Out of 10 crystals of three elements, we want the one with a maximum zone-centre phonon frequency without LO shift of 653.6 cm⁻¹, within 20.0 cm⁻¹. Calculations use PBEsol in the unnamed plane-wave code and treat one candidate at a time.

Before starting, it helps to collect what earlier calculations tell us about the bulk modulus of each candidate:

| candidate | structure | bulk modulus (GPa) |
|---|---|---|
| BaZn2Ni | R3m | 54.3 |
| HfNb5N6 | P-6m2 | 329.5 |
| AgPdSn2 | P-3m1 | 92.8 |
| ZrWN | P4/nmm | 179.4 |
| ScVN2 | R-3m | 274.5 |
| W3MoN4 | P-6m2 | 395.5 |
| MnCo5Pd2 | I4/mmm | 201.1 |
| Fe6Ge2C | P-62m | 219.5 |
| TiNbMo2 | Heusler | 208.2 |
| Ta3Al2W3 | R32 | 224.8 |

Previous results for crystals of three elements indicate that the maximum zone-centre phonon frequency without LO shift is mostly higher when the bulk modulus is higher. That helps us choose among the candidates. Starting with AgPdSn2, we find a maximum zone-centre phonon frequency without LO shift of 192.7 cm⁻¹. With the value too low, the next choice is HfNb5N6, which has a higher bulk modulus of 329.5 GPa and gives 659.7 cm⁻¹. We have found the crystal we were looking for, after two runs.